Search among crystals of space group Cmcm for a specified transverse speed of sound

The aim is to find which of 13 crystals of space group Cmcm has a transverse speed of sound of 1.6 km/s, to within 0.1 km/s. The transverse speed of sound is calculated for one candidate at a time with MACE-MPA-0 in MACE 0.3.16. The candidates, with their previously known mean atomic masses, are these:

| candidate | mean atomic mass (u) |
|---|---|
| Si | 28.1 |
| Mn3B | 43.9 |
| Li4SnO4 | 23.4 |
| CsCaYTe3 | 107.4 |
| CaSeO4 | 30.5 |
| YSc2N3 | 36.8 |
| MgHf2O5 | 57.7 |
| MgTeO4 | 36.0 |
| CdIrO3 | 70.5 |
| NiCu2Sn | 76.1 |
| In3Sb2P | 103.2 |
| Ba2SrO3 | 68.4 |
| Li4SiO4 | 13.3 |

Earlier results for crystals of space group Cmcm show that those with a higher mean atomic mass mostly have a lower transverse speed of sound, and this guides the choice of candidates.

The search starts with YSc2N3, which gives 5.5 km/s.

This is too high, so a crystal with a higher mean atomic mass comes next: CsCaYTe3, whose mean atomic mass is 107.4 u. It gives 1.4 km/s.

A straight line through the two most recent results gives an estimated mean atomic mass of 104.0 u for the target. In3Sb2P, whose mean atomic mass of 103.2 u is the nearest available, gives 1.6 km/s.

The answer is In3Sb2P, with 1.6 km/s, found after three runs.